At which strain along [100] under uniaxial stress does the volume per atom of Cu2GeO4 (I4_1/amd) reach 11.87 Å³, within 0.01 Å³? We answer this with PBE calculations in VASP. We can run calculations only at -2, -1, 0, +1 and +2 %.

The search begins at +1 %, with a result of 11.76 Å³. To find the direction after a result below the target, we run at 0 % and obtain 11.81 Å³.

The last two runs, joined by a straight line, point to roughly -1.2 %. At -1 %, the nearest available setting, the result is 11.87 Å³. The result matches the target of 11.87 Å³ within the tolerance, and the search stops after three runs.